The aim here is to find the pressure at which La2ZnNiS6 (R-3) has a mean nearest-neighbour distance of 2.3998 Å, within 0.0010 Å, using PET-OMAD-S calculations in UPET. The workflow supports runs at the following settings only: 0, 1, 2 and 4 GPa.

The first run, at 0 GPa, gives 2.4130 Å. Because pressure usually brings the atoms closer together and the current value is too high, the workflow selects 2 GPa as the next setting. It returns 2.3992 Å. With this value inside the tolerance, the workflow finishes.